Finding the biaxial strain in the (100) plane that gives LiTeH (Pmc2_1) a chosen volume per atom

Using rev-vdW-DF2 in CP2K, I searched for the biaxial strain in the (100) plane at which LiTeH (Pmc2_1) has a volume per atom of 23.232 Å³, with a tolerance of 0.030 Å³. For this part of the report, the only settings that could be modelled were 0, +0.75, +1.5 and +2.25 %.

The search began with a run at 0 %, giving 22.830 Å³.

It is known that stretching a crystal usually gives it more volume. As the result up to this point was too low, this pointed towards +0.75 %, which gave 23.018 Å³.

A linear estimate based on the last two runs gives about +1.60 %. The nearest available setting is +1.5 %, and there the result is 23.216 Å³.

As this falls within the tolerance, no further runs were needed.